The biaxial strain in its plane at which InSe (single layer) reaches a target electron affinity

This section looks at the electron affinity of InSe (single layer). We look for the biaxial strain in its plane where it equals 4.40 eV, within 0.03 eV. All runs use HSE06 in VASP. Before these calculations, the structures had been relaxed with a different method, PBE. Only the following settings are possible for the runs: 0, +1.2, +2.4 and +4.8 %.

We start at 0 %. The result is 4.23 eV.

The search started at one end of the range, and the result was too low. That leaves only the settings on one side. I chose +1.2 % for the next run. The result was 4.38 eV.

This is within the tolerance, and the search is finished.